The aim is to find the thickness of a film with (11-20) faces at which the band gap of Mg3HgTe3S (P3m1) reaches 1.78 eV, within 0.05 eV. This is determined by a series of PW91 calculations in SIESTA. Structural relaxation was carried out beforehand with a different method, PBEsol. Within this study, a crystal can be evaluated at 4.5, 6.7, 8.9 and 11.1 Å only.

The initial setting is 4.5 Å. This gives 2.76 eV. The first run used the extreme setting, and the value it gave is too high. Only settings on one side of the range remain, so 6.7 Å is tried next. It gives 2.21 eV.

The previous step went the right way without going far enough. A run at 8.9 Å, beyond it, yields 2.02 eV. The direction of the last step was correct, but its size was insufficient. At 11.1 Å, further along, the result is 1.79 eV. The result lies within the tolerance, so the search is concluded.